We look for a crystal among 9 crystals that contain barium with a bulk modulus of 124 GPa. A deviation of up to 4 GPa is accepted. Each candidate is calculated separately with Quantum ESPRESSO 7.5 at the PBEsol level.

We already have formation energies for all candidates from earlier calculations. They are listed below.

```
candidate  structure  formation energy (eV/atom)
Ba2MgWO6       Fm-3m                       -2.84
BaSr2Cl6         P-6                       -2.59
Ba2HfTiO6       P4mm                       -3.35
BaSi2      CdI2 type                       -0.42
Ba3MgO4        Pm-3m                       -2.28
Ba2MgWSe6      Fm-3m                       -1.03
Ba2MgWS6       Fm-3m                       -1.30
BaSe       rock salt                       -2.06
Ba2CaB2O6       R-3m                       -2.93
```

Earlier results for crystals that contain barium show a trend. Those with a higher formation energy mostly have a lower bulk modulus. We use this to guide the choice. The search begins with BaSe, which gives 40 GPa. This is too low. So we pick a crystal with a lower formation energy: Ba2CaB2O6, at -2.93 eV/atom. It gives 88 GPa. Since the value is too low, we look for a lower formation energy. Ba2HfTiO6 has -3.35 eV/atom. It gives 155 GPa. After three runs, the search ends without a match. The results point to a formation energy between -3.35 eV/atom and -2.93 eV/atom for the wanted crystal. No candidate left to try has a formation energy in that window. The nearest value came from Ba2HfTiO6, with 155 GPa.